## Crystals that contain germanium screened for mean nearest-neighbour distance

We look for a mean nearest-neighbour distance of 1.8226 Å, within 0.0400 Å, among 15 crystals that contain germanium. Each candidate gets its own r2SCAN calculation in the unnamed plane-wave code. The table lists the mean atomic mass of each candidate, which is already known:

```
candidate	structure	mean atomic mass (u)
MgGeSnO5	Amm2	37
ZnAg2GeTe2Se2	P1	96
MoGe	WC type	84
Ru2SiGe	P2_1	76
SrAl2Ge2O8	P-3	32
ZrTi2NbSi6Ge2	C222	49
Al2SiGeO7	Cm	24
Zr2WMoSi4Ge4	Pmm2	72
Ge5Sn	Imm2	80
NbAlSiGeO8	I-4m2	29
TiIrRuGe	P4mm	103
Al4Ga4SiGe3O20	P1	30
Si2Ge3Sn	Cm	65
ZrHfGe2O6	Pmm2	51
Mg2GeO4	P-3m1	26
```

For crystals that contain germanium, mean atomic mass and mean nearest-neighbour distance mostly rise together in earlier results. A higher mean atomic mass thus points to a larger mean nearest-neighbour distance. This rule is limited to crystals that contain germanium.

We start with ZrHfGe2O6, which gives 2.0455 Å.

Above target. We move to a lower mean atomic mass and calculate SrAl2Ge2O8, at 32 u. This gives 1.7957 Å.

This crystal meets the target. No further candidates are needed.